## Crystals that contain cadmium: screening for a target formation energy

Among 8 crystals that contain cadmium, a crystal with a formation energy of -1.135 eV/atom is sought, within a tolerance of 0.050 eV/atom. Each candidate is calculated in turn, with PBE in Quantum ESPRESSO. For each candidate, the volume per atom is available from earlier work and is summarised here.

```
candidate	volume per atom (Å³)
MgCdCo4O8 (F-43m)	10.25
RbCd3HgAs3 (Pmm2)	28.20
Zn2CdSnO4 (Pm)	14.48
Cd2HgTe2Se (I-4m2)	34.34
Cd4SnTeSe4 (R3m)	25.10
Zn2CdHg3S6 (P3m1)	24.44
BeCdO2 (P3m1)	11.37
MgCdGe2O6 (R3)	10.92
```

Previous results for crystals that contain cadmium point to a common tendency, namely that a larger volume per atom mostly accompanies a higher formation energy. This informs the choice.

Starting with Zn2CdHg3S6, the result was -0.410 eV/atom.

The result exceeds the target. The next candidate is therefore Zn2CdSnO4, whose volume per atom is smaller at 14.48 Å³. Its result was -1.160 eV/atom.

The result matches the target of -1.135 eV/atom, so this is the crystal that was looked for. The search took two runs.